This section looks for a crystal among 15 crystals that contain phosphorus whose band gap is 1.505 eV, within 0.060 eV. Candidates are calculated one after another with rev-vdW-DF2 in CP2K 2026.2. The geometries come from an earlier relaxation with PBEsol.

For each candidate, the table gives the mean atomic mass, which is known beforehand.

| candidate | structure | mean atomic mass (u) |
|---|---|---|
| Sn4P4I3Br | Cm | 88.3 |
| LaPd2P2 | I4/mmm | 82.7 |
| K4Mg4Sb3P | I4mm | 54.2 |
| Ga2InB2P5 | I-4m2 | 43.1 |
| InBP2 | R3m | 46.9 |
| Al2AsP | R3m | 40.0 |
| GaAlP2 | P3m1 | 39.7 |
| SnPBr | Cm | 76.5 |
| YP | rock salt | 59.9 |
| Al2GaAs2P | P3m1 | 50.8 |
| Ta5P6 | P6_3/mcm | 99.1 |
| SnPI | Cm | 92.2 |
| TaNb5As2P4 | Imm2 | 76.6 |
| GaAlP2 | R3m | 39.7 |
| MgAlPO5 | P2_1/c | 20.3 |

The choice of candidates follows a pattern seen in earlier results for crystals that contain phosphorus: a higher mean atomic mass mostly comes with a smaller band gap.

1. A first calculation for SnPBr yields a band gap of 0.303 eV.
2. With the result too low, K4Mg4Sb3P follows, having a lower mean atomic mass of 54.2 u. It gives 1.175 eV.
3. By a linear estimate from the last two results, the target corresponds to a mean atomic mass of about 45.8 u. Among those left, InBP2 is nearest with 46.9 u. It gives 0.000 eV.
4. This does not fit the rule of thumb: the result for InBP2 is further from the target, showing that mean atomic mass alone does not settle it. The search continues. With the result too low, MgAlPO5 follows, having a lower mean atomic mass of 20.3 u. It gives 4.942 eV.
5. With the result too high, Ga2InB2P5 follows, having a higher mean atomic mass of 43.1 u. It gives 0.455 eV.
6. That is too low, so a crystal with a lower mean atomic mass comes next: GaAlP2 (P3m1), with 39.7 u. It gives 1.470 eV.

The search ends here, since this crystal meets the target of 1.505 eV.